For InP (zinc blende), at which share of In replaced by Ga does the band gap come to 0.78 eV within 0.03 eV? This is settled by PBEsol+D3(BJ) calculations in GPAW 26.7.0. The crystal structures had been relaxed beforehand with r2SCAN. The set-up allows 0, 25, 50, 75 and 100 % only, so any answer has to come from one of these.

A first calculation at 50 % comes out at 0.87 eV. As the value is too high and a single run gives no direction, the next run is at 100 %. It comes out at 1.49 eV. Moving that way took us away from the target. At 0 %, on the other side, the result is 0.49 eV. The last two runs, joined by a straight line, point to roughly 29 %. Running at 25 %, the nearest available, gives 0.71 eV. No setting hits the target. 25 % and 50 % are neighbours and 0.78 eV lies between their results, but neither is within the tolerance. Closest is 25 % at 0.71 eV. A straight line between the two reaches 0.78 eV at about 36 %.